Which biaxial strain in the (001) plane gives SrLi2Nb2O7 (I4/mmm) a mean nearest-neighbour distance of 2.0733 Å, within 0.0010 Å? Runs with PET-OMat-S in UPET settle the question. Calculations are available only at the following settings: -2, -1, 0, +1 and +2 %.

The search begins at +1 %, with a result of 2.0674 Å. The value so far is too low. Since stretching a crystal usually moves its atoms apart, the next run uses +2 %, which gives 2.0730 Å. With this value inside the tolerance, the search is complete after two runs.